For Mg3BiAs2P (P-6m2), I searched for the pressure that sets its lattice parameter c to 10.67 Å, within 0.01 Å, using PET-OMAD-S+D3(BJ) in UPET. Only the following settings could be computed: 0, 0.5, 1, 1.5 and 2 GPa.

At 1 GPa, the result is 10.73 Å. So far the value was too high. It is well established that pressure usually shortens the lattice parameters, so the next setting to try was 2 GPa, and it gave 10.67 Å. That result lies within the tolerance, so two runs were all it took.